The question is which of 17 crystals of three elements has a density of 3.33 g/cm³, within 0.20 g/cm³. The density is calculated with rev-vdW-DF2 in VASP, one candidate at a time. The table below gives the known mean atomic mass of each candidate.

```
candidate  structure  mean atomic mass (u)
Ni2BrCl3        C2/m                 50.61
GeSn3O6           R3                 52.48
GeSnSe2       Cmc2_1                 87.32
ZrPtSe4       P2_1/m                100.36
MnFeCl4         C2/m                 42.10
Si4GeC3       P6_3mc                 27.63
CdSnO2        P2_1/m                 65.78
ZrWS4           P2/m                 67.22
Hg2SeS        P2_1/m                128.05
NiSiH6        P4/mmm                 11.60
Ca3SnCl8        P3m1                 43.55
InCuI4          C2/m                114.33
Pt3TeSe5        P31m                123.08
B6P5N          P-62m                 19.48
Pd2TeSe3          Pc                 96.23
GeTe3S            Cm                 97.50
CrPS4           C2/m                 35.20
```

Among crystals of three elements, a higher mean atomic mass has mostly gone together with a higher density in earlier results, and we can use that to pick candidates. I started with CdSnO2, which gives 6.30 g/cm³. We are above the target, so I chose B6P5N, which has a lower mean atomic mass (19.48 u). The calculation gives 2.06 g/cm³. A linear estimate from the last two results suggests a mean atomic mass of about 33.35 u. Among those left, CrPS4 is closest with 35.20 u. Its result is 2.94 g/cm³. Drawing a straight line through the last two points, the target sits near a mean atomic mass of 42.17 u. The closest remaining crystal is MnFeCl4, at 42.10 u, which gives 3.24 g/cm³. So this crystal is the one, found after four runs.